# Searching crystals of space group R-3m for a wanted minimum direct gap

Of 12 crystals of space group R-3m, I want the one whose minimum direct gap is 1.73 eV, within 0.09 eV. Calculations with PBEsol in VASP 6.6.1 are done for one candidate at a time. Earlier calculations already give the formation energy for every candidate. These values are collected in the following table.

```
candidate    formation energy (eV/atom)
ZrRuN2                           −0.913
Zr2Hf2SnO10                      −3.162
Na4HgP2                          −0.341
ScSb5O12                         −1.662
Na5BrCl4                         −1.802
Cs2Pb2O3                         −1.274
Rb4PdPt                           0.180
AlGaAg2O4                        −1.687
YSb5O12                          −1.776
Ca2SbI                           −1.340
Y2AlIn2N5                        −0.873
LaSb5O12                         −1.817
```

For crystals of space group R-3m, earlier results suggest that a higher formation energy mostly goes with a smaller minimum direct gap, and the choice of candidates follows this.

ZrRuN2 is calculated first and gives 0.72 eV.

That is too low, so the next candidate should have a lower formation energy: ScSb5O12, with −1.662 eV/atom. It gives 3.07 eV.

A straight line through the last two results puts the target at a formation energy of about −1.235 eV/atom. Of those left, Cs2Pb2O3 comes nearest (−1.274 eV/atom). It gives 1.20 eV.

The last two results, on a straight line, call for a formation energy near −1.384 eV/atom. Ca2SbI comes closest with −1.340 eV/atom and gives 1.43 eV.

Summary after four runs: the search found no crystal. With 1.73 eV as the target, the search rule and the results in hand place the wanted formation energy between −1.662 eV/atom and −1.340 eV/atom, and no remaining candidate has a value there. The closest result was 1.43 eV, for Ca2SbI.